The aim is to find which of 12 crystals that contain germanium has an effective hole mass of 1.08 mₑ, within 0.04 mₑ. The effective hole mass is calculated for one candidate at a time, with r2SCAN+rVV10 in VASP. Earlier calculations give the band gap of every candidate. These values are collected in the table below.

| candidate | structure | band gap (eV) |
|---|---|---|
| ScGe2SbS5 | P3m1 | 0.865 |
| Ge3SnTeSe3 | Pm | 0.738 |
| GeSnSb4Te8 | C2/m | 0.334 |
| Ge2OF2 | C2/m | 3.424 |
| Ge2O3 | R-3 | 3.139 |
| Ge4Se3S | P-1 | 1.075 |
| Lu2Ge2O5 | P-3m1 | 0.732 |
| GeSnS4 | P-3m1 | 0.951 |
| SiGe | zinc blende | 0.724 |
| GeBiSbSe4 | R3m | 0.313 |
| MgGe4SnO6 | Pmm2 | 0.544 |
| In2Ge2S5 | P-3m1 | 0.525 |

Within crystals that contain germanium, earlier results show a trend. Those whose band gap is larger mostly have an effective hole mass that is larger. This trend guides which candidate is taken next.

The search starts with GeSnS4, which gives 0.66 mₑ. Since the result is too low, Ge4Se3S is chosen next for its larger band gap of 1.075 eV. It yields 1.08 mₑ. The result meets the target of 1.08 mₑ within the tolerance. This crystal is the one sought, and the search ends after two runs.